The aim is to find the pressure at which the volume per atom of Zn2AsI (P-6m2) reaches 22.45 Å³, within 0.05 Å³. This is determined with PET-MAD-S 1.6 calculations in UPET 0.3.1. Runs are available at 0, 0.5, 1 and 2 GPa and at no intermediate or further settings.

A first run at 0 GPa results in 22.59 Å³. The result so far is too high. Since pressure lowers the volume per atom, the next run used 1 GPa, which gave 22.15 Å³. Drawing a straight line through the last two points puts the target near 0.32 GPa. The run at 0.5 GPa, the nearest available setting, gives 22.36 Å³. Neither 0 GPa nor 0.5 GPa gives a result within the tolerance, although 22.45 Å³ lies between the two, and no setting lies between them. Of the two, 0.5 GPa is closer, with 22.36 Å³. A linear estimate puts the target at about 0.30 GPa.